### Finding a crystal with a given density among crystals of space group P-3m1

The goal is a density of 6.45 g/cm³, within 0.20 g/cm³, among 12 crystals of space group P-3m1. Each candidate is calculated in turn, using r2SCAN+D3(BJ) in the unnamed code.

Below, every candidate appears with its known mean atomic mass.

```
candidate   mean atomic mass (u)
ZrWS4                      67.22
AlInCu2Se4                 73.10
PtTeS                     118.25
Zn2Al2Se5                  64.40
In2Se3                     93.31
Hf2SeS3                    88.69
ScGaCu2O4                  38.22
Ti3CN2                     30.60
NbSn3S8                    58.79
ZrTiS4                     44.56
Ta2NbC3                    81.81
ScGaAu2S4                  79.61
```

For crystals of space group P-3m1, earlier results mostly pair a higher mean atomic mass with a higher density. Candidates are picked with this in mind.

First up is NbSn3S8: 4.32 g/cm³.

Too low. Moving to a higher mean atomic mass, we try Ta2NbC3 (81.81 u) and get 12.29 g/cm³.

The linear estimate from the last two results is a mean atomic mass of about 64.94 u. Zn2Al2Se5, with 64.40 u, is nearest among those left and gives 4.83 g/cm³.

A linear estimate based on the last two results gives a mean atomic mass of about 68.18 u. Of the remaining crystals, ZrWS4 is closest at 67.22 u, and its result is 5.57 g/cm³.

Below target, so we choose a higher mean atomic mass. ScGaAu2S4 (79.61 u) gives 6.30 g/cm³.

Here the search ends, since this is the crystal that was looked for.